Choosing the biaxial strain in the (001) plane for a target maximum zone-centre phonon frequency without LO shift in InAs (zinc blende)

The task is to find the biaxial strain in the (001) plane at which the maximum zone-centre phonon frequency without LO shift of InAs (zinc blende) reaches 223.13 cm⁻¹, within 0.40 cm⁻¹. We answer this with PBEsol calculations in SIESTA. Runs can only be done at the following settings: -2.4, -1.6, -0.8 and 0 %.

We start at 0 % and get 215.05 cm⁻¹. The first run, at the outermost setting, gave a value that is too low. With that, the search can only move in one direction. Next comes -1.6 %, with a result of 220.85 cm⁻¹. Drawing a straight line through the last two results, the target lies near -2.23 %. The nearest available setting, -2.4 %, gives 223.38 cm⁻¹. The run at -2.4 % gives 223.38 cm⁻¹, which is within tolerance. The search took three runs.